This search asks which of 11 point defects in crystals that contain nitrogen has a defect formation energy of 4.12 eV, within 0.30 eV. We calculate the defect formation energy with r2SCAN+D3(BJ)-ATM in the unnamed plane-wave code, one candidate at a time. Earlier calculations supply these values of the outward shift of the neighbours for the candidates:

```
candidate   crystal structure                                               defect  mean outward shift of neighbours (Å)
Zr3InN2              P6_3/mmc                  Zr-on-In antisite, cell of 36 atoms                                  0.00
In8As5N3                I-4m2            N vacancy (site 1 of 2), cell of 31 atoms                                  0.07
ScAl3N4                 Pm-3m           N vacancy (next to 6 Al), cell of 31 atoms                                  0.07
GaAlN2                     Cm    Al-on-Ga antisite (site 1 of 3), cell of 48 atoms                                 -0.05
NbVN2                     P-6            V vacancy (site 3 of 3), cell of 35 atoms                                  0.11
Al3Ga2InN6                 Pm     N-on-Al antisite (site 3 of 3), cell of 24 atoms                                  0.12
AgCNO                    Cmcm                          N vacancy, cell of 31 atoms                                 -0.62
ScAlN2                   C2/m  N vacancy (next to 2 Al and 4 Sc), cell of 23 atoms                                  0.03
MgGa2GeN4                 I-4                         Mg vacancy, cell of 39 atoms                                  0.09
Ta2Nb3N5                P-6m2           Nb vacancy (site 2 of 2), cell of 39 atoms                                  0.07
Sc5InN6                  P2/m    In-on-Sc antisite (site 2 of 3), cell of 24 atoms                                  0.05
```

The search draws on a trend from earlier results: point defects in crystals that contain nitrogen with a larger outward shift of the neighbours mostly have a higher defect formation energy.

For the Zr-on-In antisite in Zr3InN2, the first candidate, the calculation yields 0.66 eV.

To raise the value, the next candidate is the N-on-Al antisite in Al3Ga2InN6, with a larger outward shift of the neighbours of 0.12 Å. It gives 9.17 eV.

A straight line through the last two results puts the target at an outward shift of the neighbours of about 0.05 Å. Among the remaining candidates, the In-on-Sc antisite in Sc5InN6 comes nearest (0.05 Å), and it gives 4.72 eV.

A linear estimate from the last two results places the target near an outward shift of the neighbours of 0.04 Å. The closest remaining candidate is the N vacancy in ScAlN2, at 0.03 Å, which yields 4.38 eV.

This is the crystal the search looks for, so the search stops.